Which of 13 crystals of space group R-3 has a formation energy of -2.02 eV/atom, within a tolerance of 0.10 eV/atom? To answer this, the formation energy is computed for each candidate in turn with PBE in VASP 6.6.1.

For each candidate the volume per atom is known from prior calculations, as set out below.

| candidate | volume per atom (Å³) |
|---|---|
| Co6Pd14Bi7 | 17.65 |
| Sr2ScRuO6 | 13.01 |
| Ba2MgB6O12 | 12.00 |
| La2HgSnO6 | 15.52 |
| Sc4Zr3O12 | 12.30 |
| NiMo6Se8 | 20.08 |
| MnSnO3 | 12.42 |
| La4Si3O12 | 11.10 |
| ScNbSe3 | 22.58 |
| Ba2BiSbO6 | 16.15 |
| La2ZnNiO6 | 11.89 |
| CaZrO3 | 13.97 |
| Sr2Mn14In3 | 17.74 |

For crystals of space group R-3, the volume per atom and the formation energy have been found to rise together in most cases, which informs the selection of the next candidate. The search begins with CaZrO3, for which the calculation gives -3.32 eV/atom. This result is too low, so a crystal with a larger volume per atom is taken next: Co6Pd14Bi7, whose volume per atom is 17.65 Å³. It gives 0.02 eV/atom. Joining the last two results by a straight line indicates a volume per atom of roughly 15.40 Å³ for the target. The nearest remaining candidate is La2HgSnO6 (15.52 Å³), which gives -2.23 eV/atom. The last two results, taken along a straight line, suggest a volume per atom near 15.72 Å³. Among those not yet calculated, Ba2BiSbO6 comes closest at 16.15 Å³. Its result is -2.04 eV/atom. The result matches the target of -2.02 eV/atom, so this crystal is the one sought, found after four runs.